Here the target is a lattice parameter c of 5.260 Å for K2PtC2 (P-3m1), within 0.003 Å, and the quantity we vary is the share of C replaced by B. Calculations are done with r2SCAN in GPAW. Keep in mind that calculations are available only at 0, 8.33, 16.67 and 25 %, so the answer has to be one of these settings.

The first run, at 16.67 %, gives 5.240 Å. The value is below the target. With only one point we cannot yet tell the direction, so we try 0 %, which gives 5.196 Å. A linear estimate from the last two points puts the target near 24.2 %. We take the closest setting, 25 %, and obtain 5.261 Å. The target is met within the tolerance, and the search is complete.